Which pressure gives Ga3Au (Pm-3n) a lattice parameter a of 5.1377 Å? A deviation of up to 0.0080 Å is accepted. The lattice parameter a is calculated with PBEsol in GPAW 26.7.0. Runs are possible only at 0, 2.5, 5 and 10 GPa.

Start at 0 GPa. This gives 5.1928 Å.

So far the result is too high. We know that pressure usually shortens the lattice parameters. That points to 2.5 GPa, which gives 5.1420 Å.

This meets the target, 5.1377 Å, within the tolerance. The search took two runs.